**Finding the share of Te replaced by Se at which AgSbTe2 (P4/mmm) has the required lattice parameter a**

For AgSbTe2 (P4/mmm), the share of Te replaced by Se that gives a lattice parameter a of 4.098 Å, within 0.005 Å, is sought here with r2SCAN in VASP 6.6.1. Calculations can be carried out only at the following settings: 0, 25, 50, 75 and 100 %.

At 0 %, the first run gives 4.314 Å.

With the first run at the end of the available range and its result too high, all remaining candidates lie on one side. 50 % is tried next and gives 4.218 Å.

Since the last step was too small, the next run goes further, to 75 %, and gives 4.096 Å.

The search is complete, since this value is within the tolerance.

By interpolation, the setting for exactly 4.098 Å is about 74.6 %.

All runs described above are listed below in the order in which they were made.

| share replaced (%) | a (Å) |
|---|---|
| 0 | 4.314 |
| 50 | 4.218 |
| 75 | 4.096 |